**Step by step: choosing the biaxial strain in the (110) plane for a wanted volume per atom in GeS2 (I-42d)**

Using PET-OMAD-S in UPET 0.3.1, we will search for the biaxial strain in the (110) plane at which the volume per atom of GeS2 (I-42d) comes to 23.12 Å³, allowing a deviation of 0.02 Å³. For this question, the allowed settings are -1.5, -1, -0.5 and 0 %. A run at any other setting is not possible.

At 0 %, the first run comes out at 23.43 Å³. So far the value is too high. Since stretching a crystal usually gives it more volume, the next setting should lie on the side this points to, so we try −0.5 %. It gives 23.30 Å³. From the last two runs, a linear estimate puts the target at roughly −1.19 %. We take −1 %, the nearest available setting, and obtain 23.18 Å³. Right direction, not far enough. So the next setting is −1.5 %, and the result is 23.13 Å³. Since this lies within the tolerance, no further runs are needed.

The table below lists every run described above, in the order in which it was made.

```
strain (%)  volume per atom (Å³)
0                          23.43
−0.5                       23.30
−1                         23.18
−1.5                       23.13
```